# Adjustment of biaxial strain in the (001) plane to reach a set density for Mo2N (I4_1/amd)

For Mo2N (I4_1/amd), the biaxial strain in the (001) plane giving a density of 9.98 g/cm³, to within 0.03 g/cm³, was sought through a series of calculations with PBEsol in VASP 6.6.1. Calculations could be carried out only at -3, -1.5, 0, +1.5 and +3 %.

A first calculation at 0 % yielded 9.67 g/cm³. The result up to this point was too low. Because stretching a crystal usually lowers its density, the setting was changed to -1.5 %. This gave 9.81 g/cm³. From the last two runs, a linear estimate placed the target at roughly -3.3 %. The nearest setting available was -3 %, which gave 9.97 g/cm³. This met the tolerance, and the search stopped after three runs.

The runs described above are listed below in the order in which they were made.

| strain (%) | density (g/cm³) |
|---|---|
| 0 | 9.67 |
| -1.5 | 9.81 |
| -3 | 9.97 |